For MgO (wurtzite), we want to find the thickness of a film with (11-20) faces at which the minimum direct gap comes to 4.359 eV, within 0.020 eV. We answer this with calculations using HSE06@PBE in GPAW 26.7.0. These calculations did not relax the structures themselves. The structures had already been relaxed with PBEsol. The settings available to us are limited to 5, 6.6, 8.3 and 9.9 Å, so the search has to stay within these values.

We begin at 9.9 Å. This first run gives 4.739 eV.

With 8.3 Å, the next run gives 4.685 eV. We chose this setting because the first run, made at one end of the range, gave a value that was too high, which leaves only the settings on one side.

We moved in the right direction, but not far enough. So we go on to 5 Å and get 4.368 eV.

We have reached 4.359 eV within the tolerance, and the search ends here.

The following table gathers the runs we have just walked through, from first to last.

| thickness (Å) | minimum direct gap (eV) |
|---|---|
| 9.9 | 4.739 |
| 8.3 | 4.685 |
| 5 | 4.368 |